For LaGa6Pd (P4/mmm), the biaxial strain in the (110) plane giving a mean nearest-neighbour distance of 2.598 Å, with a tolerance of 0.001 Å, was searched for. The calculations were carried out at the PET-OMAD-S level using UPET. No runs can be carried out except at -3.6, -2.4, -1.2 and 0 %.

Initially, 0 % was used, and 2.608 Å was obtained. A value that is too high has been obtained up to this point. Since stretching a crystal usually moves its atoms apart, the setting -2.4 % is selected next, and the result is 2.591 Å.

A straight line through the last two runs reaches the target at about -1.4 %. The nearest available setting, -1.2 %, was used next and gave 2.598 Å. The value of 2.598 Å at -1.2 % satisfies the target. The search was ended after three runs.